PBEsol calculations in GPAW 26.7.0 are used to find the biaxial strain in the (010) plane at which the volume per atom of Cd3TeSe2 (Cmc2_1) equals 30.013 Å³ to within 0.070 Å³. Runs are available at -2, -1, 0, +1 and +2 % and at no other settings.

At 0 %, the starting point, the calculation yields 29.852 Å³.

The value obtained so far is too low. Since stretching a crystal usually gives it more volume, the next run uses +2 %, which gives 30.535 Å³.

Since the results at 0 % and +2 % bracket the target, we try +1 %, which lies between the two, and get 30.197 Å³.

The target of 30.013 Å³ is bracketed by the results of the adjacent settings 0 % and +1 %, and neither result lies within the tolerance. This ends the search without a match. The best available is 0 %, with 29.852 Å³, while a straight line between the two results gives about +0.5 % as the setting that would reach the target.

All runs discussed so far are collected in the following table, in the order they were carried out.

| strain (%) | volume per atom (Å³) |
|---|---|
| 0 | 29.852 |
| 2 | 30.535 |
| 1 | 30.197 |